To establish the biaxial strain in the (100) plane that gives Al2In2Sb3As (Pmm2) a minimum direct gap of 0.423 eV, within 0.002 eV, a series of PBEsol calculations is run in VASP. Calculations are available only at -1.6, -0.8, 0 and +0.8 %.

The first run, at +0.8 %, gives 0.188 eV. A value that is too low at the very edge of the range leaves only one direction open. Accordingly, -0.8 % is tried next, with a result of 0.417 eV.

Since the previous step went the right way but fell short, the next setting lies further on, at -1.6 %. It gives 0.423 eV. This is within the tolerance of the target, and the search ends here.

The table below summarises every run described above, in the sequence in which it was performed.

| strain (%) | minimum direct gap (eV) |
|---|---|
| 0.8 | 0.188 |
| -0.8 | 0.417 |
| -1.6 | 0.423 |